We want the biaxial strain in the (001) plane that brings the mean nearest-neighbour distance of HfNiGe (half-Heusler) to 2.5036 Å. A deviation of up to 0.0020 Å is accepted. The runs use PBE, in CP2K. We can only run the calculations at -3.6, -2.4, -1.2 and 0 %.

The first run is at 0 %. It gives 2.5379 Å. So far the value is too high. Since stretching a crystal usually moves its atoms apart, the search moves to -2.4 %. The result is 2.5141 Å. From the last two runs, a linear estimate gives roughly -3.5 %. The closest setting we can use is -3.6 %. There the value is 2.5036 Å. The result falls within the tolerance. No further runs are needed.